## Tuning the mean nearest-neighbour distance of Zr2SO3 (Pmm2) by biaxial strain in the (001) plane

For Zr2SO3 (Pmm2), the mean nearest-neighbour distance depends on the biaxial strain in the (001) plane. Using PET-OMat-S in UPET, we search for the biaxial strain in the (001) plane that gives 2.104 Å, within 0.002 Å. Consider only -2, -1, 0, +1 and +2 %, since runs at any other setting are not possible here.

At +2 %, the calculation yields 2.117 Å.
The current result is too high. It is known that stretching a crystal usually moves its atoms apart. The search therefore moves to 0 %, which gives 2.101 Å.
Between 0 % and +2 % the value passes the target, so the next setting is +1 %. The result is 2.109 Å.
The target 2.104 Å is bracketed by the adjacent settings 0 % and +1 %, but no setting gives a result within the tolerance. Of the two, 0 % is closer, at 2.101 Å. A linear estimate places the target at about +0.4 %.